### On the strain along [100] under uniaxial stress required for a given volume per atom in VMo3Te2S6 (Pm)

The aim is to find the strain along [100] under uniaxial stress at which VMo3Te2S6 (Pm) has a volume per atom of 20.73 Å³, to within 0.01 Å³. Calculations were carried out with rVV10 in the unnamed code. The setting may take the values -0.8, 0, +0.8 and +1.6 % and no others.

At 0 %, the initial calculation yields 20.66 Å³. So far the value is too low. It is known that stretching a crystal usually gives it more volume. The search therefore continues with +0.8 %, and the result is 20.72 Å³. The tolerance is satisfied with this run, which concludes the search after two runs.